At which biaxial strain in its plane does the film height of YCl (single layer) reach 6.37 Å, within 0.01 Å? PBEsol calculations in GPAW 26.7.0 answer this. Calculations are available only at -1.2, 0, +1.2 and +2.4 %.

Run one, at 0 %: 6.32 Å. Below the target, and with one run the way to go is unclear. The run at +2.4 % gives 6.21 Å. The linear estimate from the last two runs is about −1.1 %. The closest setting available is −1.2 %, which gives 6.37 Å. With 6.37 Å at −1.2 %, the target is met after three runs.